# Which of the crystals of three elements has the wanted band gap: work so far

We are looking for a crystal among 16 crystals of three elements whose band gap is 3.82 eV, to within 0.20 eV. Each candidate is calculated with G0W0@PBEsol in VASP, one after the other. The crystal structures were relaxed beforehand with LDA, a different method from the one used for these values.

The following table lists the mean atomic mass of each candidate, known before the search.

```
candidate  structure  mean atomic mass (u)
In2Ge2O7        C2/m                 44.26
TaAlO4         P-4m2                 45.32
KHF2          I4/mcm                 19.53
Li2HfO3         C2/m                 40.06
BaTiO3          Amm2                 46.64
NaNbO3           R3c                 32.78
K2PtS2          Immm                 67.48
Al5GaN6         P31m                 24.06
GaAlSb2        P-4m2                 85.06
SnSiO3          Amm2                 38.96
AlB2N3        P6_3mc                 15.10
ZrTiO4          Pmmn                 33.85
Li3PS4         I-42m                 22.50
HfSiO4         I-4m2                 45.10
Y3InN4          Cmmm                 54.70
IrSbS         Pmn2_1                115.35
```

For crystals of three elements, previous results suggest that the mean atomic mass and the band gap tend to move in opposite directions: a higher mean atomic mass mostly means a smaller band gap. The search makes use of this. A first run for Li2HfO3 yields 6.23 eV. Since the value is too high, we picked K2PtS2, which has a higher mean atomic mass of 67.48 u. The result is 2.65 eV. A linear estimate from the two most recent results gives a mean atomic mass of about 58.52 u. The nearest remaining crystal is Y3InN4, with 54.70 u, and it gives 1.46 eV. Here the rule of thumb fails. Y3InN4 moves away from the target, so more than the mean atomic mass matters. Since the value is too low, we picked In2Ge2O7, which has a lower mean atomic mass of 44.26 u. The result is 4.04 eV. Drawing a straight line through the last two results, we expect the target at a mean atomic mass of roughly 45.15 u. HfSiO4, with 45.10 u, is the nearest remaining candidate and gives 6.23 eV. This is a step away from the target. HfSiO4 does not follow the rule of thumb, so the mean atomic mass cannot be the whole story. Since the value is too high, we picked BaTiO3, which has a higher mean atomic mass of 46.64 u. The result is 3.67 eV. The result lies close enough to 3.82 eV, which makes this crystal the one we wanted. The search ended after six runs.